Adjusting pressure to reach a target minimum optical phonon frequency in Mg2CdAg (Heusler)

Target for this series: a minimum optical phonon frequency of 92.6 cm⁻¹ for Mg2CdAg (Heusler), within 2.0 cm⁻¹, by adjusting the pressure. Calculations are done with PET-MAD-S 1.6 in UPET 0.3.1. It should be recorded that runs were possible at 0, 2, 4 and 8 GPa and at no other settings.

A first calculation was made at 2 GPa. It gave 88.1 cm⁻¹. As the value is too low and the direction is not yet known, a second point was calculated at 4 GPa. The result was 95.7 cm⁻¹. No available setting gives a result within the tolerance. The two settings on either side of the target of 92.6 cm⁻¹ are 2 GPa and 4 GPa, and the closer of them is 4 GPa, which gave 95.7 cm⁻¹. Linear interpolation between their results indicates a setting of about 3.2 GPa.